## Setting the volume per atom of NaSb (P2_1/c) by means of the biaxial strain in the (100) plane

To find the biaxial strain in the (100) plane that gives NaSb (P2_1/c) a volume per atom of 28.316 Å³ within 0.060 Å³, I ran a series of PBEsol calculations with the unnamed code. Only a fixed set of settings could be run, namely -2.4, -1.6, -0.8 and 0 %.

The first run, at 0 %, gave 29.116 Å³. The last result was too high, and because stretching a crystal usually gives it more volume, the following run used -0.8 %. It returned 28.787 Å³. A linear estimate from the last two results puts the target near -1.95 %. I used the closest available setting, -1.6 %, which gave 28.477 Å³. That step moved toward the target without reaching it. The next run, further on at -2.4 %, gave 28.173 Å³. This search found no suitable setting. For the neighbouring settings -2.4 % and -1.6 %, the results lie on either side of 28.316 Å³, each outside the tolerance. I take -2.4 %, at 28.173 Å³, as the closest, and linear interpolation suggests about -2.02 %.